### Control of the volume per atom of LaYTa2O8 (C2) by biaxial strain in the (100) plane

At which biaxial strain in the (100) plane does the volume per atom of LaYTa2O8 (C2) reach 12.443 Å³, within 0.020 Å³? We answer this with PBEsol calculations in Quantum ESPRESSO. Calculations are available only at -2.4, -1.6, -0.8 and 0 %.

Starting at 0 % gives 12.803 Å³. The result so far is too high. Given that stretching a crystal usually gives it more volume, -0.8 % is run next and yields 12.682 Å³.

The last two results, joined by a straight line, meet the target near -2.38 %. At -2.4 %, the closest available setting, the value is 12.434 Å³. This is within tolerance, and the search ends.

The table below lists every run in chronological order.

```
strain (%)	volume per atom (Å³)
0	12.803
-0.8	12.682
-2.4	12.434
```